Worked exercise: from a list of 13 films that contain niobium, identify one with a surface energy of 2.13 J/m², give or take 0.09 J/m². The calculations use MACE-MPA-0+D3(BJ) in MACE and are done one by one.

For each candidate the mean nearest-neighbour distance has been calculated before, and the values are listed in the table.

```
candidate         crystal structure    film  mean nearest-neighbour distance (Å)
NbAlO4(010)                    Pnc2   4.6 Å                                1.775
NbGaO4(100)                    C2/m   6.0 Å                                1.912
LaNbO4(010)                    C2/c  11.4 Å                                1.972
MgTaNbO6(100)                P4_2nm   7.2 Å                                1.932
NbAlFe2(110)                Heusler  10.5 Å                                2.505
Li2TaNbO6(11-20)                R-3   7.7 Å                                1.936
Li2NbSbO6(11-20)                R-3   5.1 Å                                1.924
YNbO4(001)                     P2_1  15.8 Å                                2.034
NbVO5(010)                       Cm   7.4 Å                                1.760
TaNbO5(010)                  P2_1/m   7.7 Å                                1.882
NbN(110)                     I4_1md   6.1 Å                                2.159
TaNbP2(010)                      Pc   9.4 Å                                2.451
NbFeSb(110)            half-Heusler  16.8 Å                                2.502
```

Previous results for films that contain niobium suggest that a larger mean nearest-neighbour distance generally accompanies a higher surface energy. The choice of candidate is guided by this. The search opens with NbAlO4(010), which gives 1.22 J/m². To bring the value up, we move to YNbO4(001), whose mean nearest-neighbour distance of 2.034 Å is larger. Its result is 2.13 J/m². With this result we have found the crystal sought, and the search ends.